The aim is to find, among 10 crystals of space group Cmcm, one with a minimum optical phonon frequency of 116.27 cm⁻¹, within 3.00 cm⁻¹. Candidates are calculated one by one with SevenNet-0 in SevenNet 0.13.0. Each candidate's mean atomic mass, known beforehand, is given below.

```json
[
  {"candidate": "Li2ZnGe", "mean atomic mass (u)": 38.0},
  {"candidate": "NbPO4", "mean atomic mass (u)": 31.3},
  {"candidate": "VPO4", "mean atomic mass (u)": 24.3},
  {"candidate": "TaPO4", "mean atomic mass (u)": 46.0},
  {"candidate": "MgWO4", "mean atomic mass (u)": 45.4},
  {"candidate": "BaSO4", "mean atomic mass (u)": 38.9},
  {"candidate": "CaRuO3", "mean atomic mass (u)": 37.8},
  {"candidate": "MgZr2O5", "mean atomic mass (u)": 35.8},
  {"candidate": "NdCN2F", "mean atomic mass (u)": 40.7},
  {"candidate": "CaSi", "mean atomic mass (u)": 34.1}
]
```

The choice is guided by earlier results for crystals of space group Cmcm: where the mean atomic mass is higher, the minimum optical phonon frequency is mostly lower. NbPO4 comes first. Its minimum optical phonon frequency is 127.72 cm⁻¹. The last result is too high. A higher mean atomic mass points to CaSi (34.1 u), which gives 117.21 cm⁻¹. This is the crystal that was looked for, so the search ends.